## Tuning the minimum direct gap of AlAs (zinc blende) by changing the biaxial strain in the (111) plane

Suppose we need the minimum direct gap of AlAs (zinc blende) to be 1.725 eV, to within 0.020 eV. At which biaxial strain in the (111) plane does that happen? Calculations with PBE+D3 in Quantum ESPRESSO can tell us. In this tutorial, the only settings we can run are -0.8, 0, +0.8 and +1.6 %.

Our first try is at 0 %, and it gives 1.873 eV.
This value is above the target, and one point alone does not show the direction to move. A second run at +0.8 % gives 1.713 eV.
We are now within the tolerance, which ends the search after two runs.
By interpolating between the runs, we estimate that exactly 1.725 eV is reached at about +0.740 %.